Searching crystals that contain arsenic for a chosen maximum zone-centre phonon frequency without LO shift

This example shows how to search 15 crystals that contain arsenic for a maximum zone-centre phonon frequency without LO shift of 393.6 cm⁻¹, to within 5.0 cm⁻¹, by calculating the maximum zone-centre phonon frequency without LO shift of one candidate at a time with GFN1-xTB in tblite. The table below lists the bulk modulus of each candidate, taken from earlier calculations.

| candidate | bulk modulus (GPa) |
|---|---|
| Ga3In2AsP4 (Imm2) | 70.1 |
| Al2InAs2P (I-4m2) | 64.8 |
| In3AsP2 (Imm2) | 62.3 |
| Al5As2P3 (R3m) | 68.6 |
| Al6As5P (Pm) | 68.3 |
| Ga5SbAs3P (Cm) | 58.5 |
| AlGa7Sb2As6 (Pm) | 57.4 |
| Ga5SbAs4 (Imm2) | 55.8 |
| Ga3AlAs4 (P-4m2) | 50.6 |
| Ga4InAs2P3 (Cm) | 66.7 |
| Ga6As5N (P3m1) | 60.9 |
| Al7As3P4 (Cm) | 69.1 |
| Al2AsP (Pm) | 68.9 |
| Al5GaAs3P3 (Cm) | 67.3 |
| In4AsP3 (Amm2) | 63.7 |

For crystals that contain arsenic, earlier results suggest that the maximum zone-centre phonon frequency without LO shift is mostly higher where the bulk modulus is higher. This is our guide in choosing the next candidate. We start with AlGa7Sb2As6, whose maximum zone-centre phonon frequency without LO shift comes out as 347.0 cm⁻¹. That falls short of the target, so we choose a candidate with a higher bulk modulus, namely In3AsP2 at 62.3 GPa. The calculation gives 340.4 cm⁻¹. Against the rule of thumb, In3AsP2 takes us further from the target. This shows that bulk modulus is not the only thing that matters, but we continue. Since the value is too low, we look for a higher bulk modulus. Al6As5P has 68.3 GPa, and its result is 405.8 cm⁻¹. Fitting a straight line to the last two results, we expect the target near a bulk modulus of 67.2 GPa. We try Al5GaAs3P3, the nearest remaining candidate at 67.3 GPa, and get 410.4 cm⁻¹. This time the rule of thumb fails: Al5GaAs3P3 is further from the target than before. So bulk modulus is not all that counts, and we keep going. Since the value is too high, we look for a lower bulk modulus. Al2InAs2P has 64.8 GPa, and its result is 395.7 cm⁻¹. That is close enough to the target of 393.6 cm⁻¹, so the search ends with this crystal.